### Search among sheets that contain tungsten for a chosen electron affinity

The target is an electron affinity of 4.274 eV, with a tolerance of 0.090 eV. The candidates are 10 sheets that contain tungsten. The electron affinity comes from PBE+D3(BJ) calculations in VASP, one crystal at a time. Earlier calculations provide these values of the mean nearest-neighbour distance:

\begin{tabular}{lrr}
\hline
candidate & form & mean nearest-neighbour distance (Å) \\
\hline
W2MoSe2S4 & single layer & 2.433 \\
TiWMoS6 & single layer & 2.396 \\
W2Se3S & single layer & 2.473 \\
WSeS & 3 layers & 2.454 \\
WMoO4 & single layer & 2.038 \\
WMo2Se6 & single layer & 2.532 \\
NbWS4 & single layer & 2.422 \\
W3MoS8 & single layer & 2.408 \\
WS2 & 3 layers & 2.409 \\
WTeSe & 4 layers & 2.606 \\
\hline
\end{tabular}

Earlier results for sheets that contain tungsten show that a larger mean nearest-neighbour distance mostly goes with a smaller electron affinity. This guides the choice of candidates.

First candidate: W2MoSe2S4, with an electron affinity of 3.746 eV. Below the target. The search turns to W3MoS8, whose mean nearest-neighbour distance is 2.408 Å, a smaller value. Its result is 3.883 eV. The value falls short. Moving to a smaller mean nearest-neighbour distance, the next candidate is TiWMoS6 (2.396 Å). It gives 5.734 eV. Search closed without a match after three runs. The results so far and the search rule put the wanted mean nearest-neighbour distance between 2.396 Å and 2.408 Å. No untried candidate has a mean nearest-neighbour distance in that interval. The closest result was that of W3MoS8, at 3.883 eV.